The goal is a mean nearest-neighbour distance of 2.055 Å for Ta4NbCr3C4 (Pm), within 0.001 Å. We look for the shear strain between [001] and [010] that gives it. The runs use r2SCAN in VASP. Nothing between the listed points is computed. The available settings are 0, +1.8, +3.6 and +5.4 %.

The first run is at +1.8 %. It gives 2.059 Å.

That is too high. One run does not tell us which way to go, so we try 0 %. It gives 2.061 Å.

From a straight line through the last two runs, the target sits at roughly +5.4 %. Running at +5.4 %, the closest option, gives 2.049 Å.

Now the target is caught between +1.8 % and +5.4 %. We run at +3.6 %. The result is 2.055 Å.

That result falls inside the tolerance. The search ends here, with four runs in total.